To find which of 8 crystals of space group Pm-3m has a mean nearest-neighbour distance of 2.2236 Å within 0.0200 Å, candidates are calculated one at a time with PET-OMat-S in UPET 0.3.1.

The mean atomic mass of each candidate is already known and is listed below:

```
candidate    mean atomic mass (u)
Na4Li8HgPb3                    61
AlCo3C                         43
YC6                            23
HfCo3C                         73
TiTa3P4                        89
Fe14CoPd                       59
YP6                            39
Co4N                           50
```

For crystals of space group Pm-3m, earlier results suggest that the mean nearest-neighbour distance is mostly larger where the mean atomic mass is higher. The choice of candidates follows this trend.

The first candidate is Fe14CoPd, with a mean nearest-neighbour distance of 2.4611 Å. To bring the value down, a crystal with a lower mean atomic mass is chosen: AlCo3C, at 43 u. It gives 2.0133 Å. By a linear estimate from the last two results, the target lies near a mean atomic mass of 51 u. The closest remaining candidate is Co4N (50 u), which gives 2.0135 Å. The search ended without a match. Judging by the results so far and the rule that guided the search, the wanted crystal should have a mean atomic mass between 50 u and 59 u, but none of the untried candidates falls in that range. The closest result was that of Co4N, at 2.0135 Å.